Consider AlInAg2Te4 (I-4). Calculations with PET-MAD-S 1.6 in UPET are used to find the biaxial strain in the (001) plane at which its strain normal to the plane equals 1.138 %, to within 0.200 %. Only the settings -1.6, -0.8, +0.8 and +1.6 % are open to calculation, so the search proceeds over this list alone.

We begin at +0.8 % and obtain -1.146 %. At this stage the value is too low. It is known that a crystal that is stretched in a plane usually gets thinner across it, and so the setting -0.8 % should bring the value closer to the target. The run gives 1.156 %. The result lies within the tolerance, and the search for 1.138 % is complete after two runs.